Worked example: choosing among crystals with the cubic perovskite structure by elastic constant C12

We want to find, among 12 crystals with the cubic perovskite structure, a crystal with an elastic constant C12 of 121.3 GPa, allowing 5.0 GPa either way. The elastic constant C12 is calculated one candidate after another with PBEsol in VASP.

The table below lists, for each candidate, the mean nearest-neighbour distance obtained in earlier calculations.

\begin{tabular}{lr}
\hline
candidate & mean nearest-neighbour distance (Å) \\
\hline
KPbCl3 & 3.03 \\
RbCdF3 & 2.39 \\
ZrSnO3 & 2.24 \\
CaSnO3 & 2.18 \\
CsCdF3 & 2.42 \\
MoPbO3 & 2.15 \\
NaTaO3 & 2.14 \\
RbCaF3 & 2.40 \\
SrRuO3 & 2.12 \\
BaVO3 & 2.11 \\
RuPbO3 & 2.13 \\
KTaO3 & 2.16 \\
\hline
\end{tabular}

For crystals with the cubic perovskite structure, earlier results indicate that mean nearest-neighbour distance and elastic constant C12 mostly run against each other. A larger mean nearest-neighbour distance tends to mean a smaller value of elastic constant C12, and we let this steer the search. The search opens with KTaO3, whose elastic constant C12 is 78.0 GPa. That falls short, so we pick a candidate with a smaller mean nearest-neighbour distance, namely BaVO3 (2.11 Å), which yields 124.3 GPa. With this result the search ends, since the crystal matches the target of 121.3 GPa.